# Finding the strain along [001] under uniaxial stress that gives VPt (Pmma) a target Fermi velocity

This page tracks a search for the strain along [001] under uniaxial stress that brings the Fermi velocity of VPt (Pmma) to 3.03 ×10⁵ m/s within 0.01 ×10⁵ m/s, with each run done in VASP 6.6.1 at the v2-sregTM level. These calculations start from structures that had already been relaxed with r2SCAN. The calculations can only be carried out at 0, +1.5, +3 and +4.5 %, so the answer has to come from among these settings.

A first run at 0 % comes out at 3.16 ×10⁵ m/s. Since the extreme setting we began with gave a value that was too high, the search could only proceed in one direction. Running +1.5 % next gave 3.12 ×10⁵ m/s.

A straight line through the last two runs reaches the target at about +4.9 %. The nearest available setting is +4.5 %, and it gives 3.03 ×10⁵ m/s. The result is within the tolerance, which completes the search after three runs.